# Finding the biaxial strain in the (001) plane at which GeSn (zinc blende) reaches a set volume per atom

This search looks for the biaxial strain in the (001) plane that gives GeSn (zinc blende) a volume per atom of 28.945 Å³, within 0.090 Å³. All runs use PBEsol in GPAW. The choice is limited to -3, -1.5, 0, +1.5 and +3 %. Runs at other settings are not possible.

First setting 0 %. The value comes out as 28.499 Å³.
The result is too low. From physics, stretching a crystal usually gives it more volume. That points to +1.5 % as the next setting. +1.5 % gives 28.950 Å³.
This is within the tolerance. The search ends here.
By interpolation, the setting for exactly 28.945 Å³ is about +1.48 %.